A target volume per atom among crystals of space group Cm

Let's find which of 11 crystals of space group Cm reaches a volume per atom of 26.8 Å³, within 0.5 Å³. The volume per atom of each candidate comes from SevenNet-l3i5 in SevenNet 0.13.0, one at a time. The table gives the mean atomic mass for each candidate, which we have already.

| candidate | mean atomic mass (u) |
|---|---|
| La2LuAlO6 | 58 |
| TaW3Si5 | 97 |
| BaPb3S2O10 | 61 |
| Lu2TaPO8 | 57 |
| Ge3Sb2Te3S3 | 85 |
| Si5Ge6Sn | 58 |
| AlGa5AsN5 | 43 |
| AlGa2In3N6 | 50 |
| Ga4In4As3P5 | 70 |
| AlGaIn3P3N2 | 56 |
| Cu2SnS3 | 57 |

So for crystals of space group Cm, the earlier results suggest a rule: when the mean atomic mass is higher, the volume per atom is mostly larger too. We use that to pick candidates.

Let's begin with BaPb3S2O10. Its volume per atom is 17.3 Å³.

The value is below the target, so we move to Ge3Sb2Te3S3, with its higher mean atomic mass of 85 u. It gives 28.6 Å³.

Too high. We go to a lower mean atomic mass and take Ga4In4As3P5, whose mean atomic mass is 70 u. That gives 24.7 Å³.

Think of it as an interval on the number line, from 70 u to 85 u. That's where the mean atomic mass ought to be, given the results and the rule behind the search. Every untried candidate lies outside it. The nearest point we actually reached is Ge3Sb2Te3S3, at 28.6 Å³, so the search ends there.